## Screening crystals of space group R-3m that contain nitrogen for a target volume per atom

The question was which of 15 crystals of space group R-3m that contain nitrogen had a volume per atom of 9.734 Å³, within 0.200 Å³. The volume per atom was calculated for one candidate at a time with PET-OMat-S in UPET 0.3.1. Below, the already known mean atomic mass is listed for every candidate.

```
candidate	mean atomic mass (u)
Y2ScGaN4	44
Hf2Nb3N5	71
Ta2N	125
Sc3Al4GaN8	27
W2N	127
ScAl4Ga3N8	30
Ti3V2CN4	31
GdInN2	75
TaCrN2	65
Sc3N2	33
InAlN2	42
HfNb3N4	64
TiCrN2	32
LaScAl2N4	37
ZrHf4N5	88
```

Earlier results for crystals of space group R-3m that contain nitrogen showed that those with a higher mean atomic mass mostly had a larger volume per atom, and this guided the choice of candidates.

For the first candidate, InAlN2, the result was 10.694 Å³.

To bring the value down, Sc3Al4GaN8 was calculated next, its mean atomic mass being 27 u and thus lower. The result was 9.781 Å³.

This crystal matched the target of 9.734 Å³, and the search was ended after two runs.